# Finding the share of Ga replaced by Sc at which AlGa3In2N6 (Cm) reaches a given shear modulus

Problem: find the share of Ga replaced by Sc for which the shear modulus of AlGa3In2N6 (Cm) equals 52.13 GPa within a tolerance of 2.00 GPa. Calculations use SevenNet-l3i5 in SevenNet. Consider only 0, 33.3, 66.7 and 100 %, since runs at any other setting are not possible here.

We begin at 100 % and obtain 38.47 GPa. The first value is too low, and it was obtained at an end of the range. Only one direction is left. Setting 33.3 % gives 61.12 GPa. From the last two runs, a linear estimate gives 60 %. The run at the nearest setting, 66.7 %, yields 51.56 GPa. Since this agrees with the target 52.13 GPa within the tolerance, the search stops here.